Screening crystals of space group I-4m2 by basal-plane lattice thermal conductivity at 300 K

Which of 10 crystals of space group I-4m2 has a basal-plane lattice thermal conductivity at 300 K of 30.80 W/(m K), to within 5.00 W/(m K)? The basal-plane lattice thermal conductivity at 300 K is calculated for one candidate at a time, with PBEsol in Quantum ESPRESSO 7.5. From previous calculations we already know the Debye temperature of each candidate. These values are collected in the following table.

| candidate | elastic Debye temperature (K) |
|---|---|
| AlB2N3 | 1361 |
| NbAlO4 | 573 |
| Al3As2P | 421 |
| Al3Sb2As | 307 |
| Al2GaAsP2 | 437 |
| ScAl2N3 | 671 |
| Al2BAsP2 | 525 |
| NbGaO4 | 446 |
| Ga2InN3 | 506 |
| AlGa2N3 | 680 |

Previous work on crystals of space group I-4m2 shows that a higher Debye temperature mostly comes with a higher basal-plane lattice thermal conductivity at 300 K, which gives us a sensible order in which to try the candidates.

The search begins with NbGaO4, for which the result is 8.51 W/(m K). Too low. A higher Debye temperature should help, so Al2BAsP2 is next, with a Debye temperature of 525 K. It gives 28.94 W/(m K). As this falls within the tolerance, the search ends with this crystal, after two runs in total.